# TiCo3Ru3Mo (P4mm): the pressure required for a given mean nearest-neighbour distance

For TiCo3Ru3Mo (P4mm), the pressure was sought at which the mean nearest-neighbour distance equals 2.549 Å, within 0.001 Å. The answer was obtained from r2SCAN calculations in VASP. Calculations are restricted to the settings 0, 2, 4 and 6 GPa, and no others can be run.

The first run, at 0 GPa, gave 2.555 Å.

The run so far gave a value that is too high, and pressure usually brings the atoms closer together. This points towards 2 GPa, which was run next and gave 2.549 Å. The tolerance is met by this value, so the search was concluded.